Which biaxial strain in the (001) plane brings the maximum zone-centre phonon frequency without LO shift of Zn3TeS2 (I-4m2) to 331 cm⁻¹, give or take 1 cm⁻¹? The answer comes from r2SCAN calculations in the unnamed code. Results are available for -4.5, -3, -1.5 and 0 %, and nowhere in between.

First, at 0 %: 306 cm⁻¹.

With the first run at an extreme setting and a result below the target, there is no room to go further out. The search continues with -1.5 % and obtains 314 cm⁻¹.

A linear estimate from the previous two runs gives about -4.7 %. Next comes -4.5 %, the nearest available setting, with 330 cm⁻¹.

With the target of 331 cm⁻¹ met within the tolerance, the search ends.